The question is which of 11 crystals of space group P-6m2 that contain tellurium reaches a volume per atom of 28.95 Å³, within 0.40 Å³. Each candidate is calculated in turn, with PBEsol in VASP 6.6.1.

Known mean atomic mass of the candidates:

| candidate | mean atomic mass (u) |
|---|---|
| Ba2Ag2TeC | 105.00 |
| Y2BeAs2Te | 77.38 |
| Mg4Te3Se | 69.87 |
| V2TeSe | 77.11 |
| Sr2Ag2TeC | 88.43 |
| Sn2TeSe | 111.00 |
| V2SbTe | 87.81 |
| Ni2TeSe | 80.99 |
| MnZnTe2 | 93.88 |
| BiSbTe4 | 140.19 |
| Ca2Ag2TeC | 72.58 |

Earlier results for crystals of space group P-6m2 that contain tellurium show a trend. Those with a higher mean atomic mass mostly have a larger volume per atom. This guides the choice of candidates. The search starts with MnZnTe2. Result: 28.01 Å³. Below the target. Next candidate: Ba2Ag2TeC, with a higher mean atomic mass of 105.00 u. Result: 26.40 Å³. The result of Ba2Ag2TeC contradicts the rule of thumb. It lies further from the target. The mean atomic mass is not the only factor. The search goes on. Since the result falls short, Sn2TeSe is chosen for its higher mean atomic mass of 111.00 u. Result: 28.99 Å³. This is the crystal we were looking for. No further candidate is needed.